Search among crystals of space group Cm that contain tellurium for a set density

Task: find which of 10 crystals of space group Cm that contain tellurium has a density of 6.34 g/cm³, within 0.09 g/cm³. The density is calculated for one candidate at a time, with PBEsol in the unnamed code. The table lists the known mean atomic mass of each candidate.

```
candidate,mean atomic mass (u)
Ge4TeSe2S5,61.36
Mg3HgTeS3,62.16
In4Te5S,112.93
In4Te5O,111.33
Mg4Zn2Te3S3,58.91
Mg2PbTe2Se,98.33
Ga2Pb2Te5,132.43
Ge2SnTe2Se,99.69
Al2GaCd3Sb3Te3,100.75
AlGa2Cd3Bi3Te3,126.12
```

In earlier results for crystals of space group Cm that contain tellurium, mean atomic mass and density mostly rise together. A higher mean atomic mass points to a higher density. The next candidate is picked on that basis. Start: Ge4TeSe2S5, with a density of 4.86 g/cm³. Too low. Next is a crystal with a higher mean atomic mass: Al2GaCd3Sb3Te3, at 100.75 u. It gives 5.34 g/cm³. Too low. We choose AlGa2Cd3Bi3Te3, with a higher mean atomic mass of 126.12 u. It gives 6.36 g/cm³. That matches the target of 6.34 g/cm³. This is the crystal sought.